**Which of the crystals of space group P-6 had the wanted density of states near the Fermi level**

The goal was to find, among 10 crystals of space group P-6, a crystal with a density of states near the Fermi level of 0.27 states/eV per atom, give or take 0.03 states/eV per atom. Candidates were calculated one by one with PBE in GPAW. The mean atomic mass was already known for every candidate, as the table below lists.

| candidate | mean atomic mass (u) |
|---|---|
| Ni6SiGeSn | 64 |
| CuPb2S3 | 96 |
| Ni3Pt3Si2Ge | 99 |
| Pd6SiGe2 | 90 |
| Co3Pd3Si2Ge | 69 |
| Pt6SiGe2 | 149 |
| Pt6SiGeSn | 154 |
| Pd6SiGeSn | 95 |
| Mn6AlBSb | 54 |
| Co6SiGeSn | 64 |

Earlier results for crystals of space group P-6 showed that those with a higher mean atomic mass mostly had a lower density of states near the Fermi level, and this guided the choice.

1. The first candidate was Mn6AlBSb, with a density of states near the Fermi level of 0.99 states/eV per atom.
2. With the result too high, the next pick was Ni3Pt3Si2Ge, whose mean atomic mass was higher at 99 u. It gave 0.26 states/eV per atom.

This was the crystal in question, since its value lay within the tolerance of the target.